This search looks among 12 crystals that contain oxygen for a band gap of 2.5 eV within 0.2 eV. Candidates are taken one by one, and each is calculated with LDA in ABINIT. The crystal structures used here had been relaxed beforehand with HSE06. We already have the mean atomic mass for each crystal, as follows.

```
candidate           structure  mean atomic mass (u)
Bi2O3                   P-3m1                    93
Zr2HfTiO8                C222                    45
YBiO3                    P3m1                    69
Sr2PbO4                I4/mmm                    64
Li6PBrO5                F-43m                    18
Zr2HfTiS4O4                C2                    50
Ba2TiSnO6               Fm-3m                    54
BaSnO3       cubic perovskite                    61
Ba2HfTiO6                P4mm                    60
NaTaO3                    R3c                    50
Ba2Al3InO8                 P3                    43
Li6PClO5                F-43m                    14
```

For crystals that contain oxygen, earlier results suggest that the band gap is mostly smaller where the mean atomic mass is higher. We use this as a guide.

The first candidate is Sr2PbO4, and its band gap comes out as 1.5 eV. Because the last result is too low, the next choice is NaTaO3, a crystal with a lower mean atomic mass (50 u). It gives 2.8 eV. A linear estimate from the last two results places the target near a mean atomic mass of 53 u. The nearest remaining candidate is Ba2TiSnO6 (54 u), which yields 2.9 eV. The result for Ba2TiSnO6 moved away from the target, against the rule of thumb, so the mean atomic mass is not the only factor. We continue the search. Since the result is above the target, the next candidate should have a higher mean atomic mass. We choose Ba2HfTiO6 (60 u), which gives 2.4 eV. The result is within the tolerance, so this is the crystal we were looking for.